## Searching crystals of space group P4mm that contain germanium for a target c-axis Drude plasma energy

The runs below search 11 crystals of space group P4mm that contain germanium for one with a c-axis Drude plasma energy of 2.367 eV, within 0.060 eV. Candidates are taken in turn, and each is calculated with r2SCAN in the unnamed code. Earlier calculations give the volume per atom of each candidate, and these values are listed in the following table.

| candidate | volume per atom (Å³) |
|---|---|
| Ni2Pd2SiGe | 13.0 |
| Ti2Mo2SiGe | 15.7 |
| Zr2Ti2SiGe | 18.2 |
| Ni2Ir2SiGe | 12.7 |
| TiIrRuGe | 14.4 |
| VIrRuGe | 13.7 |
| TiTaV2Ge2 | 15.0 |
| HfTaV2Ge2 | 15.7 |
| ZrTaV2Ge2 | 15.9 |
| Ti2W2SiGe | 15.9 |
| TaV2MoGe2 | 14.8 |

The choice of candidates followed a trend seen in earlier results for crystals of space group P4mm that contain germanium, where a larger volume per atom mostly comes with a lower c-axis Drude plasma energy.

For TiTaV2Ge2, the first crystal tried, the result is 2.555 eV.

That result is too high, so the next candidate is a crystal with a larger volume per atom: Ti2Mo2SiGe, whose volume per atom is 15.7 Å³. It gives 2.967 eV.

With Ti2Mo2SiGe, the result moved the wrong way despite the rule of thumb, so other factors besides the volume per atom play a part. The search is continued. Since the value lies above the target, the search moves to a larger volume per atom and takes ZrTaV2Ge2 (15.9 Å³), which yields 2.353 eV.

That result matches the target of 2.367 eV, so this crystal is the one that was sought.